### The share of Nb replaced by Ta that gives Nb (bcc) a chosen density

The density of Nb (bcc) should come to 12.350 g/cm³, within 0.400 g/cm³. The share of Nb replaced by Ta that achieves this is sought with MACE-MPA-0 in MACE 0.3.16. The available settings are 0, 25, 50, 75 and 100 %, and nothing in between can be run.

Starting at 25 % yields 10.443 g/cm³. That is too low. One run cannot show which way to go, so a second one follows at 75 %. It gives 14.451 g/cm³. The last two results, joined by a straight line, point to about 49 %. At 50 %, the closest setting, the value is 12.446 g/cm³. That is within the tolerance of the target, so the search ends.